# Looking through crystals that contain chlorine for a target maximum zone-centre phonon frequency without LO shift

Which of 12 crystals that contain chlorine has a maximum zone-centre phonon frequency without LO shift of 124.7 cm⁻¹, within 9.0 cm⁻¹? We calculate the maximum zone-centre phonon frequency without LO shift with r2SCAN in the unnamed code, one candidate at a time. Earlier calculations give the volume per atom for every candidate, as shown in the following table.

| candidate | structure | volume per atom (Å³) |
|---|---|---|
| La2SbClF2 | P4mm | 22.2 |
| SrCl2 | Pnnm | 32.9 |
| LiCuBrCl | P3m1 | 21.5 |
| Cs2InAgCl6 | Fm-3m | 29.1 |
| La2BiClF2 | P4mm | 22.8 |
| Ba4ClF7 | Pm | 20.6 |
| K4BrCl3 | R-3m | 32.3 |
| Mg2BrCl3 | P-6m2 | 26.7 |
| TlCl | rock salt | 33.3 |
| LiAgCl2 | Pmn2_1 | 23.2 |
| Cs2LiLaCl6 | Fm-3m | 30.9 |
| BaSrSbCl | P4/mmm | 37.2 |

We can narrow the search with a trend seen in earlier results for crystals that contain chlorine: those with a larger volume per atom mostly have a lower maximum zone-centre phonon frequency without LO shift. The search starts with SrCl2, which gives 230.3 cm⁻¹. Too high. The next choice is BaSrSbCl, with a larger volume per atom of 37.2 Å³, and it yields 127.3 cm⁻¹. This crystal is the one we were looking for, so the search ends after two runs.